Adjustment of pressure to reach a target minimum direct gap in Cd3Te2Se (I-4m2)

The search concerns Cd3Te2Se (I-4m2) and asks which pressure brings its minimum direct gap to 1.377 eV, within 0.010 eV. The answer is obtained from GLLB-SC calculations in GPAW 26.7.0. Prior to these calculations, the structures had been relaxed with PBEsol. Calculations are available only at 0, 1.5, 3 and 4.5 GPa.

Initially, a run is made at 0 GPa. It returns 1.282 eV. A value that is too low at the very edge of the range leaves only one direction open. Accordingly, 3 GPa is tried next, with a result of 1.465 eV.

A linear estimate from the last two runs places the target at about 1.6 GPa. The run is made at 1.5 GPa, the nearest available setting, and gives 1.379 eV. This lies within the tolerance, and no further runs are required.